Runs with PBEsol in the unnamed plane-wave code determine at which share of Ge replaced by Si the mean nearest-neighbour distance of GeSn (R3m) comes to 2.5461 Å, within 0.0040 Å. The available settings are limited to 0, 40, 60, 80 and 100 %.

A first run at 0 % gives 2.6037 Å. With the value of the first run too high at the extreme setting, the search can proceed in one direction only. It continues with 40 %, giving 2.5711 Å. The last two runs, joined by a straight line, point to about 71 %. The nearest setting, 80 %, gives 2.5447 Å. This satisfies the target within tolerance, and the search ends.